### Selecting a crystal from crystals of the Cu3Au type by its shear modulus

Among 14 crystals of the Cu3Au type, the workflow searches for one with a shear modulus of 56.5 GPa within 6.0 GPa. The shear modulus is obtained from PBEsol calculations in VASP 6.6.1, one candidate at a time.

Before the search begins, the mean nearest-neighbour distance of each candidate is taken from earlier calculations and listed in the table that follows.

| candidate | mean nearest-neighbour distance (Å) |
|---|---|
| ZnNi3 | 2.4909 |
| Ti3Hg | 2.8832 |
| GaAu3 | 2.8707 |
| Ti3Al | 2.8288 |
| PdRh3 | 2.6894 |
| Co3Ag | 2.5680 |
| MgAu3 | 2.8811 |
| La3Y | 3.6141 |
| AlAu3 | 2.8561 |
| NaHg3 | 3.2038 |
| InAu3 | 2.9375 |
| ThPb3 | 3.4207 |
| HfIr3 | 2.7725 |
| Mn3Pd | 2.5289 |

Previous results for crystals of the Cu3Au type point to a common trend, in which candidates with a larger mean nearest-neighbour distance mostly have a lower shear modulus. This trend is used to pick the next candidate.

For the first candidate, Co3Ag, the calculation gives 86.9 GPa.

Because the value is too high, the search turns to HfIr3, which has a larger mean nearest-neighbour distance (2.7725 Å). The calculation gives 171.0 GPa.

Contrary to the rule of thumb, HfIr3 lies further from the target than the previous candidate. This shows that the mean nearest-neighbour distance is not the only factor, and the search goes on. To bring the value down, the next candidate should have a larger mean nearest-neighbour distance. The choice is ThPb3, at 3.4207 Å, which gives 23.3 GPa.

From the last two points, a straight line predicts a mean nearest-neighbour distance of roughly 3.2750 Å. The nearest remaining crystal is NaHg3, with 3.2038 Å. It yields 8.9 GPa.

The value for NaHg3 went in the wrong direction, despite what the mean nearest-neighbour distance suggested. The mean nearest-neighbour distance alone does not fix the result, so the search carries on. Since the value is too low, a candidate with a smaller mean nearest-neighbour distance is chosen next. This is Ti3Hg, whose mean nearest-neighbour distance is 2.8832 Å, and its result is 54.4 GPa.

With this result inside the tolerance, the crystal is identified, and the workflow stops after five runs.